## Search among crystals that contain bismuth for a specified transverse speed of sound

Which of 12 crystals that contain bismuth has a transverse speed of sound of 3.407 km/s, within 0.050 km/s? To answer this, candidates are calculated one after another using PET-OMAD-S in UPET. Each candidate's mean atomic mass is known beforehand and is given in the table below.

```
candidate,mean atomic mass (u)
TaAl2BiO8 (P2),47.7
Ga3BiSbP (P3m1),95.1
Al2InBiP2 (Cm),73.3
PtBi2 (Pa-3),204.3
BaCa2BiN (P4/mmm),88.1
CdSnBiAs (R3m),128.8
Tl2Bi2TeSe3 (Cm),148.9
MgAgBi (half-Heusler),113.7
TaNb3Bi2P2 (Pmm2),117.4
Ga2BiP (I-42d),94.8
BaMg2Bi2 (P-3m1),120.8
Ca5Bi3 (P6_3/mcm),103.4
```

The choice is guided by earlier results for crystals that contain bismuth, in which a higher mean atomic mass usually accompanies a lower transverse speed of sound. Starting with MgAgBi gives a transverse speed of sound of 1.364 km/s. The value falls short of the target, so the next candidate should have a lower mean atomic mass. TaAl2BiO8, at 47.7 u, gives 3.386 km/s. That matches the target of 3.407 km/s to within tolerance, so this crystal is the one sought, found after two runs.